Share of Cl replaced by Br and the band gap of CsGeCl3 (R3m)

Using G0W0@LDA in ABINIT 10.8.3, I searched for the share of Cl replaced by Br at which CsGeCl3 (R3m) has a band gap of 3.54 eV, within 0.06 eV. The crystal structures come from an earlier relaxation with r2SCAN. Only the settings 0, 33.3, 66.7 and 100 % are open to calculation here.

My first run was at 100 %, and the result is 2.29 eV. The first run was at an extreme setting and gave a value that was too low. Only settings on one side of it remain, so I continued with 33.3 %, which gives 2.66 eV.

Not yet far enough, though in the right direction. At 0 % the result is 3.54 eV. I accepted this value, since it lies within the tolerance, and made no further runs.